### Looking for the right density among crystals that contain bismuth

Goal: find, among 16 crystals that contain bismuth, a crystal with a density of 5.60 g/cm³, within 0.10 g/cm³. We run PBE+D3(BJ) in GPAW on one candidate at a time.

What we do know up front is the mean atomic mass of every candidate:

```
candidate,structure,mean atomic mass (u)
CuBiSCl2,Cmcm,75.1
NbBiC2,P3m1,81.5
GaInBi2,P3m1,150.6
Bi2Sb2Te3S3,C2/m,114.0
BaLiBi,P-62m,117.8
AlGaBi2,P-4m2,128.7
BiPF10,P-1,35.8
Zn3Bi2S2Cl8,C2/m,64.1
BiSb3Te3Se2S,Cm,114.7
Bi2SbSe3,P3m1,129.4
Bi4AsSe4Br,C2/m,130.7
VBiAs2Cl2,Pm,80.1
CaMg2Bi2,P-3m1,101.3
NbBiC2,R3m,81.5
BiSbTe,P3m1,152.8
Cd3Bi2S2Cl8,C2/m,73.5
```

So to pick the next candidate, we lean on what earlier results show for crystals that contain bismuth: those with a higher mean atomic mass mostly have a higher density. The first candidate is NbBiC2 (R3m), which gives 7.42 g/cm³. The value being too high, the search turns to BiPF10, which has a lower mean atomic mass (35.8 u). Its calculated value is 4.00 g/cm³. A straight line through the last two results puts the target at a mean atomic mass of about 57.2 u. The closest remaining candidate is Zn3Bi2S2Cl8, at 64.1 u, and it gives 4.50 g/cm³. Since the result is below the target, we pick VBiAs2Cl2 with its higher mean atomic mass of 80.1 u. That gives 5.61 g/cm³. So the search stops here: this crystal is the one, found after four runs.